# Finding the strain along [001] under uniaxial stress that gives Na2Se (antifluorite) a chosen mean nearest-neighbour distance

Calculations with LDA in VASP 6.6.1 are used to find the strain along [001] under uniaxial stress at which the mean nearest-neighbour distance of Na2Se (antifluorite) comes to 2.8694 Å, within 0.0010 Å. Calculations can be run only at the settings -3, -1.5, 0 and +1.5 %, so the answer has to be taken from among these values.

The result of the first run, at +1.5 %, is 2.8833 Å. It is known that stretching a crystal usually moves its atoms apart. As the value obtained so far is too high, the search moves to 0 %, and the result there is 2.8763 Å. A linear estimate from the last two results places the target near −1.5 %, so the next run is at −1.5 %, the closest setting. It gives 2.8697 Å. This is within the tolerance of the target, so the search ends after three runs.